Which of 10 films with (100) faces has a minimum direct gap of 1.83 eV, within 0.10 eV? The minimum direct gap is calculated with PBEsol in the unnamed code, one candidate at a time.

The table below lists the mean nearest-neighbour distance of every candidate, taken from earlier calculations.

| candidate | crystal structure | film | mean nearest-neighbour distance (Å) |
|---|---|---|---|
| V2O5(100) | Pmmn | 7.1 Å | 1.6654 |
| Zn2CdTe3(100) | I-4m2 | 8.8 Å | 2.6242 |
| Sr2ZnAsP(100) | Cmc2_1 | 4.2 Å | 2.5887 |
| Pb3O4(100) | Pbam | 6.8 Å | 2.2167 |
| Al2CuAgTe4(100) | I-42m | 9.1 Å | 2.5455 |
| Ag2HgSiTe4(100) | I-42m | 9.4 Å | 2.5945 |
| BaSrCa2Sb2O(100) | I4mm | 9.6 Å | 2.7165 |
| PbClF(100) | P4/nmm | 6.1 Å | 2.5786 |
| Sc2O3(100) | C2/m | 16.9 Å | 2.0309 |
| Li2MgZrO4(100) | I-4m2 | 4.2 Å | 2.0437 |

In earlier results for films with (100) faces, crystals with a larger mean nearest-neighbour distance mostly show a smaller minimum direct gap. That is the rule used here to select candidates.

The search begins with Sc2O3(100), whose minimum direct gap is 3.77 eV. That is too high, so the next candidate should have a larger mean nearest-neighbour distance: Al2CuAgTe4(100), with 2.5455 Å. It gives 0.65 eV. That is too low, so the next candidate should have a smaller mean nearest-neighbour distance: Pb3O4(100), with 2.2167 Å. It gives 1.84 eV. That is within the tolerance, so this crystal is the answer, found after three runs.